The question is which of 8 crystals that contain indium has a formation energy of −1.67 eV/atom, within 0.06 eV/atom. The formation energy was calculated for one candidate at a time, with PBE in VASP. Listed here is the volume per atom of each candidate, as obtained in earlier calculations.

```
candidate      structure  volume per atom (Å³)
YSc8InN10            P-1                 12.02
Al2In2BiSbAs2       Pmm2                 30.37
ScIn3O6              R-3                 12.96
Ga2In2Sb3As           Pm                 31.59
In2AuSn             P3m1                 25.95
InAlN2            P4/nmm                 10.99
AlGa6InSb8         F-43m                 30.84
GaIn2P3           C222_1                 24.44
```

As a guide, earlier results for crystals that contain indium suggest that a larger volume per atom usually goes with a higher formation energy, and candidates are chosen on that basis.

The calculation for Al2In2BiSbAs2, the first candidate, gives −0.16 eV/atom. Since the result is above the target, I chose a crystal with a smaller volume per atom, namely YSc8InN10 (12.02 Å³), which gave −1.64 eV/atom. This crystal is accordingly the one that was being looked for, and no further candidates need to be examined.